Among 12 crystals that contain barium, one with a longitudinal speed of sound of 3.783 km/s, within 0.060 km/s, is to be found. Candidates are calculated one at a time with PBEsol in VASP 6.6.1. Known mean nearest-neighbour distance of the candidates, from previous calculations:

```
candidate,structure,mean nearest-neighbour distance (Å)
BaCdF4,R-3m,2.390
Ba3SrO4,Pm-3m,2.707
BaGeF6,R-3m,1.936
Ba2BiSbCl2O4,Amm2,2.436
BaLiCl3,cubic perovskite,2.593
BaPbO3,cubic perovskite,2.324
BaCu2Se2,I4/mmm,2.649
Ba2TiPbO6,Fm-3m,2.175
BaSr5H3N3,P31m,2.581
Ba6AsPN2,Fm-3m,2.885
Ba5Se4S,Immm,3.234
CsBaBr3,Pnma,3.254
```

Among crystals that contain barium, a larger mean nearest-neighbour distance has mostly gone with a lower longitudinal speed of sound in earlier results. The choice is guided by this.

The search starts with BaLiCl3, for which a longitudinal speed of sound of 4.314 km/s is obtained. Since the last value exceeds the target, a candidate with a larger mean nearest-neighbour distance is chosen. Ba6AsPN2 (2.885 Å) gives 3.905 km/s. Above target, so the next candidate has a larger mean nearest-neighbour distance: Ba5Se4S at 3.234 Å, giving 3.811 km/s. This crystal matches the target, so the search is stopped. Total: three runs.